**Screening films with (110) faces by electron affinity**

We have 14 films with (110) faces and want one whose electron affinity is 1.1 eV, give or take 0.1 eV. We calculate the electron affinity for one candidate after another with HSE06@PBE in GPAW 26.7.0. Before these calculations, we relax the crystal structures with a different method, r2SCAN. We know the band gap of every candidate from earlier calculations. The table shows them.

| candidate | crystal structure | film | band gap (eV) |
|---|---|---|---|
| NbRuSb(110) | half-Heusler | 8.7 Å | 0.5 |
| BN(110) | zinc blende | 11.5 Å | 4.0 |
| AlSb(110) | zinc blende | 13.2 Å | 1.3 |
| SiO2(110) | rutile | 8.9 Å | 5.7 |
| SrCl2(110) | fluorite | 22.0 Å | 5.9 |
| Rb2ICl(110) | P4/mmm | 5.8 Å | 4.6 |
| Cs2PtBr6(110) | Fm-3m | 7.5 Å | 2.7 |
| Sr2HfSiO6(110) | Fm-3m | 8.2 Å | 2.8 |
| Ba2YNbO6(110) | Fm-3m | 8.9 Å | 3.8 |
| KCl(110) | rock salt | 11.0 Å | 5.6 |
| InAgS2(110) | I-42d | 8.4 Å | 2.3 |
| NaF(110) | rock salt | 11.3 Å | 7.0 |
| SiC(110) | zinc blende | 15.4 Å, H-capped | 2.6 |
| ZnTe(110) | zinc blende | 8.6 Å | 2.6 |

Here the band gap helps us. For films with (110) faces, earlier results show that a larger band gap mostly means a smaller electron affinity, so we pick candidates accordingly.

1. The first candidate is SiC(110), which gives 3.0 eV.
2. The result is above the target, so we go for a larger band gap. With KCl(110), at 5.6 eV, we get 1.2 eV.

Here we find it: this is the crystal we are after.